Finding the biaxial strain in the (001) plane at which BaNaZrBiO6 (F-43m) reaches a target mean nearest-neighbour distance

Using GPAW with PBE, we search for the biaxial strain in the (001) plane that gives BaNaZrBiO6 (F-43m) a mean nearest-neighbour distance of 2.2718 Å, accepting any result within 0.0030 Å of this value. Within the present set of calculations, the setting can take only the values -2.4, -1.2, 0, +1.2 and +2.4 %, and values in between are not accessible.

Starting at 0 %, we obtain 2.2634 Å.

As the current result is too low and stretching a crystal usually moves its atoms apart, the search continues on the side this indicates, with +2.4 %. That run gives 2.2782 Å.

Fitting a straight line to the last two results suggests a setting of about +1.4 %. The run at +1.2 %, which is closest to this estimate, gives 2.2705 Å.

With this value inside the tolerance, the search is complete after three runs.